From 11 crystals that contain zinc, a crystal with a minimum direct gap of 2.752 eV, within 0.200 eV, was sought. Each candidate was calculated individually with PBE0@PBE in GPAW. Structural relaxation had been carried out beforehand with PBEsol, and those structures were used without change.

The mean atomic mass was already known for every candidate and is listed below.

```
candidate           mean atomic mass (u)
ZnSiO3 (Ibam)                         28
ZnAg2GeS4 (I-4)                       60
Zn2Cd4Te5Se (Pmm2)                   108
Mg2ZnCdSe4 (P3m1)                     68
ZnF2 (rutile)                         34
MgZnO2 (Pmm2)                         30
Zn3SeS2 (Imm2)                        57
Mg2ZnO3 (I4/mmm)                      27
MgZn3O4 (Amm2)                        36
ZnSiAs2 (I-42d)                       61
ZnCd5Se4S2 (P3m1)                     84
```

For crystals that contain zinc, previous results indicated that a higher mean atomic mass was mostly accompanied by a smaller minimum direct gap. This trend was used to choose the next candidate.

1. The initial candidate, ZnCd5Se4S2, gave a minimum direct gap of 2.263 eV.
2. As the last result was too low, the search moved to a lower mean atomic mass and took ZnSiAs2 (61 u), giving 2.367 eV.
3. The value was below the target. A crystal with a lower mean atomic mass, ZnAg2GeS4 at 60 u, was calculated next and yielded 2.716 eV.

This value agreed with the target of 2.752 eV within the tolerance, and the crystal was taken as the one sought.